**A worked search: band gap across crystals of three elements**

We have 9 crystals of three elements. We want one with a band gap of 5.569 eV, give or take 0.200 eV. Each candidate is calculated in turn, using HSE06 in PySCF. All structures had already been relaxed with PBE. The calculations here used those structures. To guide the choice, we use the mean atomic mass. It is known for all candidates, as listed below.

| candidate | structure | mean atomic mass (u) |
|---|---|---|
| Ga3As2P | P3m1 | 65.0 |
| ZnSiN2 | P3m1 | 30.4 |
| ZnSnN2 | P3m1 | 53.0 |
| AgInTe2 | I-42d | 119.5 |
| Cd2PCl | P3m1 | 72.8 |
| In2SeS | Pmn2_1 | 85.2 |
| TiSiO4 | F-43m | 23.3 |
| CsK3Cl4 | Pm-3m | 49.0 |
| CsClO4 | F-43m | 38.7 |

For crystals of three elements, past results show a trend. When the mean atomic mass is higher, the band gap is mostly smaller. We let this guide the search.

First up: Cd2PCl. We get a band gap of 0.000 eV. With the result below the target, the search moved to TiSiO4, whose mean atomic mass is lower at 23.3 u, and obtained 5.518 eV. That is our crystal. In total we made two runs.